For Al3Ag (C2/m), the biaxial strain in the (001) plane that gives an in-plane stress of 1.3 GPa within 0.2 GPa is determined with EAM, using LAMMPS. The available settings are limited to -1.6, -0.8, +0.8 and +1.6 %.

The initial calculation is performed at +1.6 % and yields 1.8 GPa. Because more stretching needs more tensile stress, and the value so far is too high, the search was moved to +0.8 %. A value of 1.0 GPa was found. Neither +0.8 % nor +1.6 % gives a result within the tolerance, although the target of 1.3 GPa lies between them and no setting exists between the two. The best of them is +0.8 %, at 1.0 GPa. A straight line between their results meets 1.3 GPa at about +1.10 %.